The longitudinal speed of sound is to be calculated, candidate by candidate, for 12 crystals of 5 elements until one matches 7.76 km/s within 0.10 km/s. All runs use PET-OMat-S in UPET 0.3.1. The candidates and their mean nearest-neighbour distance, as obtained in earlier calculations, are:

\begin{tabular}{lr}
\hline
candidate & mean nearest-neighbour distance (Å) \\
\hline
ZnGa2CdCu2S6 (P1) & 2.32 \\
Co3W3Si2GeSn (Pm) & 2.35 \\
TiAlIn4As5P (Cm) & 2.56 \\
Fe6CoNi2Pd2Pt (Cm) & 2.55 \\
ZrHfNbNiSi4 (P1) & 2.48 \\
Al3Ga2In3PN7 (Cm) & 1.99 \\
Zn4Be2TeSe3S2 (Cm) & 2.31 \\
InTlCu2Se2S2 (P-4) & 2.42 \\
Y3Sc3FeSbP (Pm) & 2.81 \\
ScAl3GaInN6 (Cm) & 1.94 \\
Ti2NbVCr2N6 (P-3m1) & 2.09 \\
TaVMo8Si3Ge3 (C2) & 2.55 \\
\hline
\end{tabular}

Guided by earlier results for crystals of 5 elements, in which the longitudinal speed of sound is mostly lower where the mean nearest-neighbour distance is larger, the search proceeds accordingly.

We start with TiAlIn4As5P, which gives 4.18 km/s. Too low: the next candidate needs a smaller mean nearest-neighbour distance. ScAl3GaInN6, at 1.94 Å, yields 7.78 km/s. After two runs, this crystal is identified as the one sought.